Using LDA in CP2K, we calculate the volume per atom of 16 crystals of space group P3m1 one by one until we find a value within 0.600 Å³ of 11.331 Å³. The table below gives the known mean atomic mass of each candidate.

| candidate | mean atomic mass (u) |
|---|---|
| Si4Ge2PbC3 | 50.08 |
| Y5AsTe3Se3 | 94.93 |
| In3As2N | 84.72 |
| MgZn2S3 | 41.87 |
| Cd2AsBr | 94.91 |
| SiGe3Sn2 | 80.57 |
| ScGa2B3As6 | 55.53 |
| Ga3InS4 | 56.53 |
| Mo2Sn2SeS7 | 61.06 |
| CdPbI4 | 137.87 |
| Ga6AsP2N3 | 49.77 |
| ZnGeN2 | 41.51 |
| Mo2TeSe3 | 92.74 |
| Al2Sb2AsP3 | 58.17 |
| CaMg2BiAs | 74.52 |
| HgPbSb2Te5 | 143.26 |

For crystals of space group P3m1, previous results indicate that the volume per atom mostly rises with the mean atomic mass: a higher mean atomic mass tends to mean a larger volume per atom. The choice of candidate follows this trend.

We start with CaMg2BiAs. It gives 25.483 Å³. That is above the target, so the next candidate should have a lower mean atomic mass: ZnGeN2, whose mean atomic mass is 41.51 u. It gives 11.169 Å³. This is close enough to the target, and the search among the candidates ends here after two runs.